# Which of the crystals of four elements has the wanted effective hole mass?

This section looks for a crystal among 10 crystals of four elements whose effective hole mass is 0.297 mₑ, give or take 0.060 mₑ. Candidates are calculated one by one with PBEsol in GPAW. From earlier calculations, we have the following values of band gap for the candidates.

```
candidate    structure  band gap (eV)
MgZn4CdS6           C2          1.976
MgZn4CdSe6          C2          1.236
Sc2Sb2Te3S3         Cm          0.977
AlGa2SbAs2          Cm          0.552
HfSi2PbO8         Imm2          1.452
K2NaAsCl6        Fm-3m          3.021
Sr2NbBiO6         I4/m          2.056
TaCu3TeSe3         R3m          1.332
Cd6Te3Se2S          Pm          0.370
Al8Sb4AsP3         R3m          0.351
```

Earlier work on crystals of four elements suggests a helpful rule for them: where the band gap is larger, the effective hole mass is mostly larger as well. This guides the choice. The first candidate is Al8Sb4AsP3, with an effective hole mass of 0.218 mₑ. Since the result is below the target, the next candidate should have a larger band gap. We pick Cd6Te3Se2S (0.370 eV), which gives 0.127 mₑ. Here the trend fails: Cd6Te3Se2S lands further from the target, so factors other than the band gap must play a part. The search goes on. Since the result is below the target, the next candidate should have a larger band gap. We pick AlGa2SbAs2 (0.552 eV), which gives 0.101 mₑ. This moves away from the target despite the rule of thumb, a reminder that the band gap is only a rough guide. We continue with AlGa2SbAs2 set aside. Since the result is below the target, the next candidate should have a larger band gap. We pick Sc2Sb2Te3S3 (0.977 eV), which gives 0.258 mₑ. That settles it: this is the crystal the search set out to find.